The search covers 10 crystals of space group Amm2 and looks for an effective hole mass of 0.85 mₑ ± 0.05 mₑ. Each candidate gets its own PBE calculation in VASP.

Earlier calculations give the band gap of each candidate:

| candidate | band gap (eV) |
|---|---|
| GePN3 | 0.70 |
| Sr2HfTiO6 | 2.75 |
| SiPN3 | 1.29 |
| SiSn3C4 | 0.94 |
| Sr2TiSnO6 | 2.39 |
| AlIn3P4 | 0.93 |
| RbNa2S3 | 1.18 |
| SnPN3 | 1.34 |
| Li5PS4Cl2 | 2.71 |
| W2Pb6Br3ClO10 | 2.49 |

For crystals of space group Amm2, earlier results link a larger band gap to a larger effective hole mass in most cases. The search uses this to pick candidates.

The search begins with Li5PS4Cl2, whose effective hole mass is 1.50 mₑ.

The result exceeds the target. We move to a smaller band gap and pick SnPN3 (1.34 eV), which gives 0.88 mₑ.

The value falls within the tolerance, which makes this the crystal the search looks for.